Among crystals that contain barium, one crystal with the wanted maximum zone-centre phonon frequency without LO shift

This search covers 11 crystals that contain barium. The target is a maximum zone-centre phonon frequency without LO shift of 308.94 cm⁻¹, within 60.00 cm⁻¹, calculated with r2SCAN in the unnamed code for one candidate at a time.

Known values of the mean atomic mass for the candidates are as follows.

| candidate | structure | mean atomic mass (u) |
|---|---|---|
| Ba3ZrHf2O9 | P-3m1 | 66.95 |
| BaMgC4 | Cmmm | 34.95 |
| BaPtSb | P-6m2 | 151.39 |
| Ba4ClF7 | Pm | 59.81 |
| Ba2HfTiS6 | Fm-3m | 69.34 |
| Ba2H3Se6N | P-62m | 63.79 |
| BaSrZr2O6 | Amm2 | 50.34 |
| Ba2ZnWO6 | Fm-3m | 61.99 |
| BaPtSi3 | I4mm | 83.33 |
| BaO | NiAs type | 76.66 |
| BaW2O6 | C2/m | 66.78 |

Within crystals that contain barium, earlier data show that crystals with a higher mean atomic mass mostly have a lower maximum zone-centre phonon frequency without LO shift. This is used to direct the search.

First, Ba2HfTiS6 is calculated, giving 452.83 cm⁻¹. As the value is above the target, BaO is tried next, having a higher mean atomic mass (76.66 u). It yields 432.07 cm⁻¹. Since the result is too high, BaPtSi3 is chosen next for its higher mean atomic mass of 83.33 u. The result is 349.49 cm⁻¹. With the target at 308.94 cm⁻¹, this result is close enough, and the search concludes with this crystal.